# Identifying a crystal with the required maximum gap near the Fermi level from among point defects in crystals that contain cadmium

Which of 13 point defects in crystals that contain cadmium has a maximum gap near the Fermi level of 0.582 eV, within 0.040 eV? Candidates are calculated one by one, using PBE in GPAW. Previous calculations provide the change in volume per atom for each candidate, as follows.

| candidate | crystal structure | defect | change in volume (%) |
|---|---|---|---|
| Ga2CdSe4 | I-4 | 25% Si, −0.5% biaxial strain in the (001) plane | 1.1 |
| CdSnO3 | R32 | Al-doped, cell of 30 atoms | -2.7 |
| ZnCd2S3 | P3m1 | Al-doped, cell of 24 atoms | 1.7 |
| ZnCdTe2 | P3m1 | 25% As | -5.6 |
| Zn3CdSe4 | Pmm2 | I-doped, +1.2% biaxial strain in the (100) plane, cell of 32 atoms | 2.1 |
| CaCdF4 | P4/mmm | Y-doped, cell of 24 atoms | 3.6 |
| CdTe | zinc blende | Se-doped, cell of 32 atoms | -1.2 |
| ZnCdSeS | R3m | 25% P | -0.5 |
| ZnCdTeSe | R3m | As-doped, cell of 28 atoms | -0.1 |
| ZnCd3Te3Se | R3m | Ga-doped, cell of 32 atoms | 0.1 |
| ZnCd3Se4 | P-43m | Ga-doped, cell of 32 atoms | 1.4 |
| CdSe | zinc blende | 25% Mn | -3.9 |
| Mg2Zn3CdS6 | P3m1 | 16.7% P | 0.3 |

Among point defects in crystals that contain cadmium, a larger change in volume per atom has generally gone with a larger maximum gap near the Fermi level in earlier results, and the search is steered accordingly.

Ga2CdSe4 with 25% Si was calculated first and gives 1.265 eV. The value exceeds the target. We therefore moved to ZnCdSeS with 25% P, whose change in volume per atom is smaller at -0.5 %, and obtained 0.800 eV. The straight line through the two latest results meets the target at a change in volume per atom of about -1.3 %. Among the remaining crystals Se-doped CdTe, with -1.2 %, is closest, and its result is 0.585 eV. This is the crystal sought, and the search ends after three runs.